**Search over biaxial strain in the (11-20) plane for a chosen density of MoN (P6_3/mmc)**

The question is which biaxial strain in the (11-20) plane brings the density of MoN (P6_3/mmc) to 9.466 g/cm³, within 0.009 g/cm³. Each run uses HSE06 in the unnamed code. The search is limited to runs at -1.5, -1, -0.5 and 0 %.

The search starts at 0 % and gets 9.346 g/cm³. The value so far is too low. Since stretching a crystal usually lowers its density, the next run uses -1 %, which gives 9.472 g/cm³. The result lies within tolerance, and the search is complete after two runs.